We wish to determine the strain along [100] under uniaxial stress for which BaCaZrHfO6 (Pm) has a volume per atom of 14.06 Å³, allowing a tolerance of 0.01 Å³. Each trial is a calculation with PBEsol, carried out in VASP 6.6.1. Calculations are available only at the following settings: 0, +1, +2 and +3 %.

A first calculation at 0 % gives a value of 13.90 Å³.

As the value found so far is too low and stretching a crystal usually gives it more volume, the search continues with +2 %. The result at this setting is 14.05 Å³. The result therefore meets the target within the tolerance. In total, two runs were needed.